Setting the mean nearest-neighbour distance of BiFeO3 (R3c) by varying the biaxial strain in the (0001) plane

We search for the biaxial strain in the (0001) plane that sets the mean nearest-neighbour distance of BiFeO3 (R3c) to 2.042 Å within 0.001 Å. Each run uses PET-OMat-S in UPET 0.3.1. Calculations are available only at -4.5, -3, -1.5 and 0 %.

The initial setting is 0 %. It yields 2.060 Å.

The result to date is too high. The next step follows from the fact that stretching a crystal usually moves its atoms apart. Setting −3 % gives 2.042 Å. With this result inside the tolerance, the search stops.